The aim is to find which of 10 crystals that contain cobalt has an elastic constant C33 of 254 GPa, within 3 GPa. The elastic constant C33 is calculated for one candidate at a time with PET-OMat-S in UPET 0.3.1. The volume per atom of each candidate is known from earlier calculations and is listed below.

```
candidate	volume per atom (Å³)
Co3Ni3Cu2 (P-4m2)	11.068
Al4CoNi (R-3m)	15.156
MnFe2Co9 (P4/mmm)	11.006
Co7Pd2Sn3 (P3m1)	14.022
FeCo3Ni3Pd (P4mm)	11.538
AlGa4Co5 (P4/mmm)	11.898
CoNiRu2Si8 (P4mm)	14.137
ScCrFeCoO6 (R3)	10.272
FeCoNi2 (R-3m)	10.999
CoPtRu2Si8 (R3m)	14.882
```

The candidates are crystals that contain cobalt. For such crystals that contain cobalt, earlier results link a larger volume per atom with a lower elastic constant C33 in most cases. The choice relies on this link. The first candidate is AlGa4Co5, with an elastic constant C33 of 216 GPa. The value falls short of the target, so the search moves to a smaller volume per atom. ScCrFeCoO6, at 10.272 Å³, gives 255 GPa. This is within the tolerance. The search ends after two runs with this crystal.